# Selecting a crystal by Young's modulus from crystals of space group I-4m2 that contain sulfur

This section looks among 10 crystals of space group I-4m2 that contain sulfur for one whose Young's modulus lies within 1.00 GPa of 36.38 GPa. Each candidate was calculated in turn with PET-OMAD-S in UPET 0.3.1. The table below lists the volume per atom of each candidate, taken from earlier calculations.

```
candidate   volume per atom (Å³)
Zn8Te4Se3S                24.689
Mg5Se4S                   25.384
ZnHg2SeS2                 24.133
Cd7Se2S5                  25.669
Cd4HgSeS4                 25.494
MgHg2S3                   24.299
Hg5Se4S                   28.100
Zn4BeS5                   18.146
Cd5Se4S                   27.429
Zn2CdS3                   20.934
```

Earlier results show a tendency among crystals of space group I-4m2 that contain sulfur: a larger volume per atom mostly goes with a lower Young's modulus. This served as a guide for the choice.

I began with Cd7Se2S5, which gave 43.02 GPa. This is too high, so I turned to a crystal with a larger volume per atom: Cd5Se4S, whose volume per atom is 27.429 Å³. It gave 41.01 GPa. The value was too high. Hg5Se4S has a larger volume per atom (28.100 Å³) and gave 37.35 GPa. Its value matches the target of 36.38 GPa within the tolerance, so this is the crystal I was looking for.